Calculations with r2SCAN in VASP are used to determine the biaxial strain in the (001) plane at which KF (rock salt) has a minimum direct gap of 6.83 eV, within 0.01 eV. Because the runs were restricted to 0, +0.8, +1.6 and +2.4 %, intermediate settings are not considered here.

A first calculation is made at 0 % and gives 6.91 eV.

Because the opening run at the extreme end of the range already produced a value above the target, the search could move in one direction only. At +0.8 % the result was 6.83 eV. That value is acceptable, and the search is complete.